At which strain along [010] under uniaxial stress does Co2CuRu (Imm2) have a mean nearest-neighbour distance of 2.4836 Å? We accept a deviation of 0.0030 Å. The calculations use PBEsol in VASP 6.6.1. Only the settings -4.5, -3, -1.5 and 0 % can be used for the runs.

The search starts at 0 %, with a result of 2.5028 Å. So far the result is too high. We use a known fact here: stretching a crystal usually moves its atoms apart. This points to -3 %, which gives 2.4659 Å.

A linear estimate from the last two runs gives about -1.6 %. The nearest setting available is -1.5 %. There we get 2.4841 Å. That meets the target of 2.4836 Å. No more runs are needed.

The table below lists all runs in the order in which they were made.

```
strain (%),mean nearest-neighbour distance (Å)
0,2.5028
-3,2.4659
-1.5,2.4841
```